For BN (zinc blende), the pressure giving a volume per atom of 5.84 Å³ within 0.01 Å³ is sought by calculation (PBE, CP2K). Only the following settings are open for runs: 0, 2, 4, 6 and 8 GPa.

The first calculation, at 0 GPa, yields 5.97 Å³. The value is too high. Pressure lowers the volume per atom, so the search moves to 4 GPa, which gives 5.91 Å³. A linear estimate gives about 8.7 GPa. Run at 8 GPa, nearest possible: 5.84 Å³. That meets the target 5.84 Å³ within tolerance. Search stopped after three runs.